Which of 8 crystals of space group R3 that contain oxygen has a density of 5.89 g/cm³, within 0.10 g/cm³? To find out, I calculated the density with MACE-MPA-0 in MACE 0.3.16 for one candidate after another.

The table below gives the known mean atomic mass of every candidate.

| candidate | mean atomic mass (u) |
|---|---|
| MgZnSiGeO6 | 28.64 |
| Li16TaNbP8O | 24.03 |
| Y2ScGaO6 | 38.85 |
| Lu4ScAl2GaO12 | 53.03 |
| AlGaIn2O6 | 42.23 |
| NiSnBi2O6 | 69.14 |
| LuGaO3 | 58.54 |
| Li2BiSbO6 | 44.06 |

The choice of candidates follows earlier results for crystals of space group R3 that contain oxygen: there, those whose mean atomic mass is higher mostly have a density that is higher as well.

I started with Y2ScGaO6, whose density came out as 4.98 g/cm³. Too low. I picked Li2BiSbO6 next, with a higher mean atomic mass of 44.06 u, and obtained 5.92 g/cm³. That matches the target of 5.89 g/cm³ within the tolerance, which makes this crystal the one sought. The search took two runs.